**Screening crystals of space group Amm2 for a target band gap**

This workflow searches 9 crystals of space group Amm2 for a band gap of 4.66 eV, accepting results within 0.10 eV. Each candidate is calculated in turn with r2SCAN in VASP 6.6.1. Earlier calculations give the following values of mean nearest-neighbour distance for the candidates.

```json
[
  {"candidate": "ZrHfTi2O8", "mean nearest-neighbour distance (Å)": 1.979},
  {"candidate": "MgCdS2O8", "mean nearest-neighbour distance (Å)": 1.581},
  {"candidate": "YSc4InN6", "mean nearest-neighbour distance (Å)": 2.155},
  {"candidate": "TiNbCu4", "mean nearest-neighbour distance (Å)": 2.571},
  {"candidate": "W4Si7Ge", "mean nearest-neighbour distance (Å)": 2.593},
  {"candidate": "AlIn3SbP3", "mean nearest-neighbour distance (Å)": 2.498},
  {"candidate": "Hf3Nb5N8", "mean nearest-neighbour distance (Å)": 2.182},
  {"candidate": "BaTiO3", "mean nearest-neighbour distance (Å)": 2.077},
  {"candidate": "Ga3InAsP3", "mean nearest-neighbour distance (Å)": 2.391}
]
```

In earlier results for crystals of space group Amm2, crystals whose mean nearest-neighbour distance is larger mostly have a band gap that is smaller. This trend steers the search. For the first candidate, W4Si7Ge, the result is 0.00 eV. Too low. The next choice is MgCdS2O8, whose mean nearest-neighbour distance of 1.581 Å is smaller, and it yields 4.59 eV. As this falls within the tolerance, the search ends with this crystal after two runs.